Which of 10 crystals that contain gallium has a band gap of 3.37 eV, within 0.10 eV? We calculate the band gap with PBE in PySCF 2.15.1, one candidate after another. Before these calculations, the crystal structures are relaxed with PBEsol. Each candidate comes with a known mean atomic mass, collected in the table below.

```
candidate	mean atomic mass (u)
GaAl3N4 (P3m1)	26
AlGaSbP (Pmm2)	62
Ga2Ag2Te2SeS (P3m1)	90
Al2GaAs3 (P3m1)	58
Al2GaN3 (P3m1)	28
Al2GaP3 (P3m1)	36
Al2GaSb3 (P3m1)	81
GaIn2SbN2 (P3m1)	75
GaP (wurtzite)	50
AlGaIn2As2P2 (Pmm2)	67
```

The choice follows a trend from earlier results for crystals that contain gallium: where the mean atomic mass is higher, the band gap is mostly smaller.

Our first calculation, for AlGaIn2As2P2, gives a band gap of 0.68 eV. The value falls short of the target, so we move to GaAl3N4, whose mean atomic mass of 26 u is lower. It gives 3.40 eV. The value lies within the tolerance, so this is the crystal in question and no further candidates need checking.